Among 13 crystals of space group Pmm2 that contain tin, a crystal is sought with a mean nearest-neighbour distance of 2.815 Å, within a tolerance of 0.020 Å. The mean nearest-neighbour distance of each candidate is calculated in turn with r2SCAN, using GPAW 26.7.0. The table below gives the mean atomic mass of every candidate, which is known in advance.

```
candidate,mean atomic mass (u)
NbGeSnC,74
Ni6Sn2BiSb,92
In2AgAu4Sn,156
Si11Sn,36
ZrSiSnC,63
TaSiSnC,85
Ni3Cu3Sn2,76
GeSnPbC,103
TaGeSnC,96
NiCu2Ag3Sn2,93
Si2SnC,47
NiCuAuSn,109
ZnSnAsP,72
```

Earlier results for crystals of space group Pmm2 that contain tin show that those with a higher mean atomic mass mostly have a larger mean nearest-neighbour distance, and this guides the choice of candidates.

The search begins with Si2SnC, whose mean nearest-neighbour distance is calculated to be 2.211 Å. Since the value falls short of the target, the next candidate should have a higher mean atomic mass. The choice falls on NiCuAuSn (109 u), which gives 2.646 Å. The result lies below the target. A candidate with a higher mean atomic mass is therefore selected, namely In2AgAu4Sn, at 156 u, and its calculation yields 2.805 Å. The result matches the target of 2.815 Å, so this crystal is the one sought.